The question was at which pressure the volume per atom of In5As2P3 (R3m) would be 26.2 Å³, with a tolerance of 0.1 Å³. It was answered by runs with PET-MAD-S 1.6 in UPET. The available settings were limited to 0, 1.5, 3 and 6 GPa, and no runs were made at other values.

The search began at 0 GPa, where the calculation gave 26.8 Å³. The value so far was too high. Since pressure lowers the volume per atom, the next run used 1.5 GPa, which gave 26.2 Å³. This lay within the tolerance, and no further settings were tried.